Using r2SCAN in VASP, I search for the biaxial strain in the (001) plane that gives Sn (diamond) a strain normal to the plane of 0.41 %, with a tolerance of 0.09 %. Only the following settings can be used for a run: -1, -0.5, +0.5 and +1 %.

My first run is at +0.5 % and gives -0.47 %. So far the result has been too low. A crystal that is stretched in a plane usually gets thinner across it, which is why I chose -1 % for the next run. The result was 0.93 %. From the last two runs, a linear estimate gives roughly -0.44 %. I use -0.5 %, as close as the settings allow, and get 0.47 %. With that, the target is met and no further runs are needed.